Which of these 11 crystals that contain zinc has an effective electron mass of 0.277 mₑ, to within 0.010 mₑ? We find out by calculating candidates one after another with PBE in Quantum ESPRESSO.

The minimum direct gap for each candidate is already known from earlier calculations:

```
candidate          structure  minimum direct gap (eV)
Mg2Zn3O5               I-4m2                    1.556
CdZnS2                 P-4m2                    1.342
MgZn4O5                I-4m2                    1.054
Zn3Te2Se                Imm2                    0.928
Zn4CdSe5               I-4m2                    0.927
Zn7Se5S2                 R3m                    1.184
CaZn3Te4                Amm2                    1.089
Mg2ZnCdO4               P4mm                    1.764
KZnF3       cubic perovskite                    5.241
MgZn4Te4Se              Imm2                    1.158
ZnSn2PbO4               I4mm                    1.710
```

For crystals that contain zinc, earlier results point to a trend: the minimum direct gap and the effective electron mass mostly rise together. So a larger minimum direct gap suggests a larger effective electron mass, and we pick accordingly.

For the first candidate, MgZn4O5, the effective electron mass is 0.189 mₑ. We fell short, so the next pick has a larger minimum direct gap. That is Mg2ZnCdO4, with 1.764 eV, giving 0.240 mₑ. The result is below target, so a larger minimum direct gap is called for. KZnF3 has 5.241 eV and comes out at 0.443 mₑ. That wraps up the search. Going by the results so far and the rule we used to guide it, the crystal we want should have a minimum direct gap between 1.764 eV and 5.241 eV, but none of the untried candidates falls in that range. The closest result was Mg2ZnCdO4's, at 0.240 mₑ.